**Picking a crystal from crystals of space group P-4m2 by its longitudinal speed of sound**

Which of these 8 crystals of space group P-4m2 has a longitudinal speed of sound of 5.36 km/s, within 0.08 km/s? I calculated the longitudinal speed of sound with SevenNet-0 in SevenNet, one candidate at a time.

From earlier calculations I have the mean nearest-neighbour distance for every candidate:

```
candidate,mean nearest-neighbour distance (Å)
In2SbP,2.6821
Al2SbP,2.4684
CuSbTe2,2.6912
In2SbAs,2.7482
MgZnO2,1.9970
Al2Ga4As3P3,2.4128
Ga2SbP,2.4753
Fe3Co2Ni7,2.4808
```

In earlier results for crystals of space group P-4m2, the longitudinal speed of sound is mostly lower when the mean nearest-neighbour distance is larger. This trend guides the choice. First candidate: In2SbAs, with 3.28 km/s. Below the target, so I went to a smaller mean nearest-neighbour distance. Al2Ga4As3P3 (2.4128 Å) gives 5.32 km/s. That is close enough to 5.36 km/s, so the search ends with this crystal.